## Searching crystals that contain niobium for a target density of states near the Fermi level

This entry looks for a density of states near the Fermi level of 1.220 states/eV per atom, to within 0.040 states/eV per atom, among 11 crystals that contain niobium, calculating one candidate at a time with PBE in SIESTA. Earlier calculations already give the volume per atom of every candidate, listed below.

```
candidate   structure  volume per atom (Å³)
Nb2CS        P6_3/mmc                  13.9
TaNbN2           Pmm2                  11.0
Ti7Nb2          P-6m2                  17.5
TaNbCN         P4/mmm                  11.0
HfTiNbRuN4       P2/m                  10.7
TaNb2WSi4         R3m                  16.9
Nb3AlPtMo3         R3                  16.5
ZrNbN2         P4/mmm                  11.5
Ta3Nb3Pb2         R32                  19.6
NbO2         I4_1/amd                  12.0
Zr2Nb2ReW        C2/m                  19.2
```

Guiding the choice: in earlier results for crystals that contain niobium, those with a larger volume per atom mostly had a higher density of states near the Fermi level. First candidate: Zr2Nb2ReW, with a density of states near the Fermi level of 0.642 states/eV per atom. The result lies below the target, so the search moves to a larger volume per atom. Ta3Nb3Pb2, at 19.6 Å³, gives 1.228 states/eV per atom. Close enough to 1.220 states/eV per atom. This crystal is the one, found after two runs.